**Selecting from crystals of space group Cm that contain carbon a crystal with a required mean nearest-neighbour distance**

The target is a mean nearest-neighbour distance of 2.126 Å, within 0.007 Å, among 10 crystals of space group Cm that contain carbon. Calculations with r2SCAN in VASP were done for one candidate at a time.

The mean atomic mass was already available for all the candidates and is listed below.

\begin{tabular}{lr}
\hline
candidate & mean atomic mass (u) \\
\hline
Si3Sn5C2 & 70.2 \\
ZrHf5CN5 & 88.8 \\
Si3Pb5C2 & 114.4 \\
W4MoC5 & 89.1 \\
Si3Ge5C2 & 47.1 \\
Ge5SnC6 & 46.2 \\
Zr2Hf2CN3 & 74.2 \\
HfTaC2 & 95.9 \\
Hf7TiC5 & 104.4 \\
HfNb5C3N3 & 60.1 \\
\hline
\end{tabular}

The choice of candidates was guided by earlier results for crystals of space group Cm that contain carbon, in which a higher mean atomic mass is mostly accompanied by a larger mean nearest-neighbour distance.

First, HfTaC2 was calculated, and the result is 2.256 Å.

As this is too high, a crystal with a lower mean atomic mass was needed, and Si3Sn5C2, at 70.2 u, gives 2.226 Å.

Since the result is too high, I moved to Ge5SnC6, whose mean atomic mass is lower at 46.2 u, and this gives 1.986 Å.

Based on a straight line through the last two results, the mean atomic mass needed is about 60.2 u. The closest remaining candidate is HfNb5C3N3 (60.1 u), giving 2.186 Å.

The value is above the target, so the next candidate has a lower mean atomic mass. This is Si3Ge5C2 (47.1 u), which gives 2.078 Å.

The closest result obtained was 2.078 Å, for Si3Ge5C2. According to the trend in the results and the guiding rule, a mean atomic mass between 47.1 u and 60.1 u would be needed, but no candidate left to try had a value in that range, and so the search was brought to an end at this point.